# The transverse speed of sound of crystals that contain oxygen and how to select by it

Which of 12 crystals that contain oxygen has a transverse speed of sound of 2.9 km/s, to within 0.1 km/s? We calculate the transverse speed of sound for one candidate at a time, using SevenNet-l3i5 in SevenNet. The table below gives the mean atomic mass of each candidate, which is known in advance.

```
candidate      structure  mean atomic mass (u)
Mg3ZnO4             R-3m                  25.3
Mg6ZnO7             C2/m                  23.1
Mg2Zn3O5             R3m                  32.5
CaTaNb2O6           Amm2                  50.3
La2LuAlO6            R-3                  57.6
Mg4SiGe2SnO12         P1                  29.1
HfTi2SiO8           Pmmm                  35.9
CsAlSiO4            Pnc2                  36.0
Zn4CdSnO6             Cm                  49.1
Pb2Sb3AsO12         P312                  58.1
CaZrO3              Imma                  35.9
La2SeSO           Pmn2_1                  81.0
```

Earlier results for crystals that contain oxygen show that mean atomic mass and transverse speed of sound mostly move in opposite directions, so that a higher mean atomic mass tends to go with a smaller value of transverse speed of sound. We use this to guide the choice among the candidates.

Beginning with La2SeSO, we find 2.0 km/s.

This is too low, so we turn to a crystal with a lower mean atomic mass: Pb2Sb3AsO12, whose mean atomic mass is 58.1 u. It gives 2.6 km/s.

From a linear estimate through the last two results, the target should lie at a mean atomic mass near 46.7 u. Of the candidates still open, Zn4CdSnO6 at 49.1 u is nearest. It gives 1.9 km/s.

With Zn4CdSnO6 the value moved the wrong way, which shows that the mean atomic mass is not the only thing that matters. We carry on. Since the result is too low, we choose Mg2Zn3O5, whose mean atomic mass of 32.5 u is lower. The calculation gives 3.1 km/s.

We are above the target and therefore move to a higher mean atomic mass. For HfTi2SiO8, at 35.9 u, we find 4.3 km/s.

The step to HfTi2SiO8 went against the rule of thumb and away from the target. The mean atomic mass alone does not settle the matter, so we go on. We are above the target and therefore move to a higher mean atomic mass. For CsAlSiO4, at 36.0 u, we find 2.9 km/s.

We have therefore found the crystal we were looking for, after six runs in total.